Which of 10 crystals that contain gallium has a band gap of 3.853 eV, within 0.200 eV? The band gap is calculated with G0W0@r2SCAN in VASP 6.6.1, one candidate at a time. Structural relaxation had been done earlier, with r2SCAN.

The table below gives the known mean atomic mass of each candidate.

| candidate | mean atomic mass (u) |
|---|---|
| NbGaPt (half-Heusler) | 119.2 |
| GaInAg2S4 (I-42m) | 66.1 |
| SrGaBO4 (Pnma) | 33.2 |
| AlGaAg2S4 (I-42m) | 55.1 |
| Al2Ga3As5 (Imm2) | 63.8 |
| GaSbO4 (C2/m) | 42.6 |
| AlGa4In3N8 (Pm) | 47.6 |
| LiGaS2 (I-42d) | 35.2 |
| Al3GaSb4 (P-43m) | 79.7 |
| AlGa4In3As8 (Pm) | 78.1 |

Since earlier results for crystals that contain gallium show that those with a higher mean atomic mass mostly have a smaller band gap, the mean atomic mass of each candidate offered a guide to where its band gap would lie.

Al2Ga3As5 is calculated first. Its band gap is 1.948 eV. The result lies below the target. The next candidate therefore has a lower mean atomic mass: LiGaS2, at 35.2 u, which gives 4.884 eV. A straight line through the last two results puts the target at a mean atomic mass of about 45.2 u. Of the candidates left, AlGa4In3N8 comes nearest (47.6 u), and it gives 1.736 eV. The last two results, joined by a straight line, point to a mean atomic mass of about 39.3 u. Running GaSbO4 (42.6 u), the nearest remaining, gives 3.747 eV. This crystal is the one that was looked for, and the search ends after four runs.